# AlCuO2 (P6_3/mmc): setting the mean nearest-neighbour distance by pressure

At which pressure does the mean nearest-neighbour distance of AlCuO2 (P6_3/mmc) reach 1.837 Å, within 0.002 Å? Calculations with PET-OMAD-S in UPET 0.3.1 answer this. Runs are possible only at 0, 4, 8 and 12 GPa.

Starting at 0 GPa yields 1.867 Å. So far the result is too high. Because pressure usually brings the atoms closer together, the search turns to 8 GPa. The run there gives 1.846 Å.

By a linear estimate, the target lies at about 11.4 GPa. Running at the nearest setting, 12 GPa, yields 1.836 Å. The target of 1.837 Å is met within the tolerance, and the search is complete after three runs.

For reference, every run from the steps above is collected here, in order.

| pressure (GPa) | mean nearest-neighbour distance (Å) |
|---|---|
| 0 | 1.867 |
| 8 | 1.846 |
| 12 | 1.836 |